The aim here is to find the share of As replaced by P at which the density of AlInAs2 (P-4m2) reaches 4.38 g/cm³, within 0.05 g/cm³. This is done with calculations using MACE-MPA-0 in MACE. It should be kept in mind that runs are possible only at 0, 25, 50, 75 and 100 %.

Starting at 75 %, the calculated value is 3.89 g/cm³.

So far the value is too low, and one run cannot tell which way to go. The second run, at 25 %, gives 4.39 g/cm³.

The result is within the tolerance, so the search is complete after two runs.